The question is at which strain along [0001] under uniaxial stress the band gap of Si5SnC6 (P3m1) reaches 0.585 eV, within 0.007 eV. Calculations with TPSS in VASP answer it. The calculations used structures relaxed earlier with PBEsol. No runs can be made at settings other than 0, +1.5, +3 and +4.5 %.

At 0 %, the first run gives 0.620 eV. Run 1 used the outermost setting. The value was above the target. Settings past this end do not exist. The search therefore continues inward with +3 %. This run gives 0.533 eV. Drawing a straight line through the last two runs puts the target at about +1.2 %. The run is made at +1.5 %, as close as possible. It gives 0.582 eV. The tolerance is met. The search concludes with three runs in total.